# Matching a required band gap within crystals of four elements

To find a band gap of 3.212 eV within 0.100 eV among 11 crystals of four elements, the candidates are calculated one by one with HSE06 in VASP 6.6.1. All calculations start from structures relaxed beforehand with PBE.

The table below lists each candidate together with its mean atomic mass, which is known beforehand.

```
candidate    structure  mean atomic mass (u)
TaNbCu2O6           R3                 49.69
ScGa2B3N6         P3m1                 25.07
La2ScAlO6       P4/mmm                 44.58
GePb4Te2Se3         Cm                139.35
SiGeC4N8         P-43m                 18.63
Cs2AgSbCl6       Fm-3m                 70.81
NaCu3SO            R3m                 43.61
Y3Sc4InN8           Pm                 42.09
HfZnTl2S4         C2/m                 97.61
Rb2ScInF6        Fm-3m                 44.47
MgCdMo2O8           P2                 38.05
```

Among crystals of four elements, a higher mean atomic mass mostly goes with a smaller value of band gap, according to earlier results. The search makes use of this. For HfZnTl2S4, the first candidate, the calculation gives 1.689 eV. Because the result is too low, TaNbCu2O6 is calculated next. Its mean atomic mass of 49.69 u is lower, and it yields 1.719 eV. The result lies below the target. The search therefore moves to SiGeC4N8, whose mean atomic mass is lower at 18.63 u, and obtains 5.593 eV. The last two results, joined by a straight line, point to a mean atomic mass of about 37.72 u. MgCdMo2O8, with 38.05 u, is the closest remaining candidate and gives 3.762 eV. A straight line through the previous two results reaches the target at a mean atomic mass of about 43.88 u. Calculating NaCu3SO, the closest remaining candidate at 43.61 u, gives 3.264 eV. This crystal fulfils the condition, which concludes the search.